The search covers 11 crystals that contain chromium, with a target density of 5.1 g/cm³ and a tolerance of 0.2 g/cm³. Calculations are made with LDA in VASP, one candidate at a time.

Each candidate is listed below together with its known mean atomic mass.

```
candidate,structure,mean atomic mass (u)
La2ScCr,Pmm2,93.7
ZrCr4N5,I4/mmm,36.9
TaCr5N6,C2/m,43.7
CrN,rock salt,33.0
ZrCr2MoN4,P-3m1,43.4
Cr5Mo3,P4/mmm,68.5
CrCS,Pmn2_1,32.0
CrNiO4,Cmcm,29.1
CrMoN2,P3m1,44.0
TaNbCr2CN3,P4mm,54.0
Cr2Cu6BrClO8,P4mm,40.5
```

In choosing among the candidates, use is made of the observation that, for crystals that contain chromium, a higher mean atomic mass mostly goes with a higher density.

1. The search starts with La2ScCr, for which 6.5 g/cm³ is obtained.
2. Since the value is too high, Cr5Mo3 is calculated next for its lower mean atomic mass of 68.5 u. The result is 9.1 g/cm³.
3. Contrary to the rule of thumb, Cr5Mo3 lies further from the target, which shows that the mean atomic mass alone does not decide. The search goes on. Since the value is too high, CrNiO4 is calculated next for its lower mean atomic mass of 29.1 u. The result is 4.6 g/cm³.
4. A linear estimate from the last two results places the target near a mean atomic mass of 33.5 u. The closest remaining candidate, CrN at 33.0 u, yields 6.9 g/cm³.
5. From a straight line through the two latest results, a mean atomic mass of about 29.9 u is expected. Of the remaining crystals, CrCS (32.0 u) is nearest, giving 5.0 g/cm³.

The crystal sought is thus identified after five runs.